Search for the share of In replaced by Ga that sets the lattice parameter a of In2AsP (P3m1)

For In2AsP (P3m1), the share of In replaced by Ga is sought at which the lattice parameter a equals 4.086 Å to within 0.020 Å. Each run uses PBE in CP2K. Calculations are available only at 0, 16.7, 66.7, 83.3 and 100 %.

The search begins at 16.7 %, with a result of 4.241 Å.

The value is above the target. Since a single run gives no direction, a second run follows at 66.7 %, with 4.083 Å.

With this result inside the tolerance, the search is complete after two runs.